At what share of Ga replaced by In does the mean nearest-neighbour distance of AlGaTe2 (single layer) reach 2.6498 Å within 0.0060 Å? Runs with PBE in the unnamed code settle this. Calculations are available only at 0, 33.3, 66.7 and 100 %, so the answer must be chosen from these settings.

The first run, at 100 %, gives 2.7367 Å. A value above the target at the extreme first setting leaves only the settings on one side. Of these, 66.7 % comes next and yields 2.6624 Å.

The last step went the right way but not far enough, so the next run goes further, to 0 %. It gives 2.6020 Å. The target lies between the results at 0 % and 66.7 %, so the next run is at 33.3 %, between them. It gives 2.6306 Å. The search ends without a match. Neighbouring settings 33.3 % and 66.7 % give results on either side of 2.6498 Å, neither within the tolerance. Of the two, 66.7 % comes closest with 2.6624 Å. Interpolating linearly between them gives about 53 % for the target.